## Which strain along [1-100] under uniaxial stress gives TaNbMo3 (R3m) the wanted mean nearest-neighbour distance

The question for TaNbMo3 (R3m) is which strain along [1-100] under uniaxial stress gives a mean nearest-neighbour distance of 2.7367 Å within 0.0010 Å. Runs with PBE in VASP settle it. Runs are possible only at 0, +1.2, +2.4 and +3.6 %, so the answer is limited to these settings.

A first run at +3.6 % yields 2.7293 Å. Run one was made at the edge of the available settings. Its value was too low, which leaves settings on one side only. Setting +2.4 % comes next and gives 2.7373 Å. With this, the target is met and the search is complete. Exactly 2.7367 Å would occur at about +2.49 %, interpolated between the runs.